I looked for the strain along [001] under uniaxial stress at which Sc4InN5 (Immm) has a volume per atom of 11.34 Å³, allowing 0.01 Å³ either way, using LDA in VASP. As it stands, we can compute results at -1.2, 0, +1.2 and +2.4 % and at no other settings.

I began at 0 %, which gave 11.19 Å³.

With the result too low, I relied on the fact that stretching a crystal usually gives it more volume. That points towards +2.4 %, which gave 11.34 Å³. As this is within the tolerance, no further runs were needed. The search took two runs in total.